How the shear strain between [11-20] and [1-100] can be chosen to give TaC (WC type) a set mean nearest-neighbour distance

Using HSE06 in the unnamed code, we search for the shear strain between [11-20] and [1-100] at which the mean nearest-neighbour distance of TaC (WC type) equals 2.248 Å to within 0.001 Å. We should keep in mind that runs are possible only at 0, +1.12, +2.25 and +3.38 %.

Our first run is made at +2.25 % and returns 2.252 Å. Since the result is too high and one point does not reveal the direction, we try +3.38 % next and obtain 2.248 Å. The target is met at +3.38 % with 2.248 Å, and the search has taken two runs.